Calculations with PBE, performed in VASP, were used to establish at which biaxial strain in the (0001) plane the volume per atom of Rh3W (P6_3/mmc) came to 13.985 Å³ within a tolerance of 0.040 Å³. Runs were possible only at the following settings: -2, -1, 0, +1 and +2 %.

The initial setting was +1 %, for which 14.537 Å³ was obtained. The current value was too high, and because stretching a crystal usually gives it more volume, the search turned to the side this implied. At 0 % the result was 14.352 Å³. A linear estimate put the target at approximately -2.0 %. The closest setting that could be used was -2 %, where the result was 13.978 Å³. The value was within the tolerance, so the search concluded after three runs.